Screening crystals that contain arsenic for a target longitudinal speed of sound

This memo tracks a search over 11 crystals that contain arsenic. Target longitudinal speed of sound: 4.367 km/s, within 0.080 km/s. Runs use HSE06 in the unnamed code, one crystal at a time.

The table lists the mean nearest-neighbour distance for each candidate, from earlier calculations.

```
candidate,structure,mean nearest-neighbour distance (Å)
ZnSiSbAs,I2_12_12_1,2.47
Mo3As2P,P-62c,2.49
ZnGa2SiAs4,I-42m,2.40
ZnAlGaSiAs4,I-4,2.40
MgSiSbAs,I2_12_12_1,2.50
Al2GaSbAs2,P3m1,2.49
MgAs2O6,C2/m,1.71
Ag2AsPN4,I-4,1.85
Al5InAs6,C222,2.47
SrTiNiAs2,I-4m2,2.63
SrTaNiAs2,I-4m2,2.66
```

For crystals that contain arsenic, earlier results show a trend: those with a larger mean nearest-neighbour distance mostly have a lower longitudinal speed of sound. The search uses this.

We start with Mo3As2P. Result: 6.895 km/s. Too high, so we look for a larger mean nearest-neighbour distance. SrTaNiAs2 has 2.66 Å. It gives 3.862 km/s. By a straight line through the last two results, the target lies near 2.63 Å in mean nearest-neighbour distance. SrTiNiAs2 is closest at 2.63 Å. It gives 4.411 km/s. This is the crystal in question, and the search is done.